# Change in volume per atom of VC (rock salt) as a function of pressure

We seek the pressure at which VC (rock salt) has a change in volume per atom of -3.0 %, to within 0.2 %. The change in volume per atom is calculated with optB88-vdW using CP2K. Consider only 5, 10, 15 and 20 GPa, since runs at any other setting are not possible here.

The first run, at 20 GPa, gives -5.6 %. The first value is too low, and it was obtained at an end of the range. Only one direction is left. Setting 15 GPa gives -4.4 %.

The line through the two most recent results meets the target at roughly 9.2 GPa. Rounded to an available setting, this is 10 GPa, giving -3.0 %. This meets the target: at 10 GPa the value is -3.0 %. The search took three runs.

The complete sequence of runs is summarized below.

| pressure (GPa) | change in volume (%) |
|---|---|
| 20 | -5.6 |
| 15 | -4.4 |
| 10 | -3.0 |